Searching crystals of space group P3m1 for a chosen c-axis lattice thermal conductivity at 300 K

We have 13 crystals of space group P3m1. We want one with a c-axis lattice thermal conductivity at 300 K of 8.66 W/(m K), give or take 1.00 W/(m K). Each candidate is calculated separately with PBEsol in the unnamed code. We already know the transverse speed of sound for every candidate from earlier calculations. Here they are.

| candidate | transverse speed of sound (km/s) |
|---|---|
| Si11Ge | 4.829 |
| AlGaSbP | 2.934 |
| Cd6Te3Se2S | 1.563 |
| In6Sb2AsP3 | 2.135 |
| Ga4In2Sb3As3 | 2.312 |
| Zn5CdSe2S4 | 2.437 |
| ScAl5N6 | 5.136 |
| Zn6Te3Se2S | 2.171 |
| Ga2In4As3P3 | 2.507 |
| Hg6Te3Se2S | 1.288 |
| Al2GaSbAs2 | 2.811 |
| Ga3InSb2As2 | 2.355 |
| In6As5P | 2.204 |

Earlier results for crystals of space group P3m1 show a trend. Those with a higher transverse speed of sound mostly have a higher c-axis lattice thermal conductivity at 300 K. We use this to guide our choice.

1. The first candidate is In6As5P. Its c-axis lattice thermal conductivity at 300 K comes out as 17.12 W/(m K).
2. The target is lower than this. We move to a crystal with a lower transverse speed of sound. That is Hg6Te3Se2S, at 1.288 km/s. The result is 0.46 W/(m K).
3. By a straight line through the last two points, the target lies near 1.739 km/s in transverse speed of sound. Cd6Te3Se2S (1.563 km/s) is nearest and gives 2.59 W/(m K).
4. This falls short of the target. Next we look for a higher transverse speed of sound. We take Zn6Te3Se2S, whose transverse speed of sound is 2.171 km/s. It yields 5.58 W/(m K).

After four runs, the search has not found the crystal it was looking for. The search rule and the results so far both point to a transverse speed of sound between 2.171 km/s and 2.204 km/s. We checked the remaining candidates against this range. None of them falls inside it. For comparison, the closest result was 5.58 W/(m K), for Zn6Te3Se2S.